This section determines, by PBEsol calculations in GPAW, the biaxial strain in the (0001) plane that brings the mean nearest-neighbour distance of Ge2TeS (R3m) to 2.7292 Å with a tolerance of 0.0020 Å. Only the settings -1.5, -0.75, 0, +0.75 and +1.5 % are available for these runs.

Run one is made at 0 % and gives 2.7052 Å.

The value so far is too low. Since stretching a crystal usually moves its atoms apart, the next setting lies on the side this indicates, and +0.75 % gives 2.7173 Å.

The last two points, joined by a straight line, meet the target at around +1.49 %. Taking the nearest available setting, +1.5 %, the result is 2.7298 Å.

This is within tolerance of the target, so the search ends here.